# Search among crystals that contain phosphorus for a crystal with a specified elastic constant C33

We searched 15 crystals that contain phosphorus for a crystal whose elastic constant C33 equals 116.45 GPa to within 10.00 GPa, calculating one candidate at a time with PET-MAD-S 1.6 in UPET 0.3.1.

For each candidate, the mean nearest-neighbour distance was already available from earlier calculations and is listed here.

| candidate | mean nearest-neighbour distance (Å) |
|---|---|
| In2SbP (R3m) | 2.6255 |
| GaAlP2 (R3m) | 2.3650 |
| Al2BSbP2 (P3m1) | 2.2208 |
| AlGa5P2N4 (P3m1) | 2.0092 |
| Cs2Mg2SbP (P4mm) | 3.0742 |
| Mg2PCl (P3m1) | 2.4991 |
| K2Na2PBr (P4mm) | 2.9918 |
| AlIn4Sb3P2 (R3m) | 2.6235 |
| CaCd2P2 (P-3m1) | 2.6938 |
| GaBP2 (R3m) | 2.0894 |
| AlPO4 (I-4) | 1.5636 |
| NaScAg2P2 (P-62m) | 2.6612 |
| ZnPbP2 (P-4m2) | 2.4453 |
| BaCaGa4P4 (P-3m1) | 2.5627 |
| YZnAgP2 (P3m1) | 2.5776 |

Among crystals that contain phosphorus, earlier results showed that the elastic constant C33 was mostly lower where the mean nearest-neighbour distance was larger, and candidates were chosen accordingly.

The initial candidate, Cs2Mg2SbP, gave an elastic constant C33 of 26.52 GPa.

The value was below the target. A crystal with a smaller mean nearest-neighbour distance, In2SbP at 2.6255 Å, was calculated next and yielded 98.51 GPa.

The straight line through the previous two results reached the target at a mean nearest-neighbour distance of about 2.5137 Å. Among those left, Mg2PCl was nearest, at 2.4991 Å, and its result was 109.45 GPa.

This crystal met the requirement, and the search ended after three runs.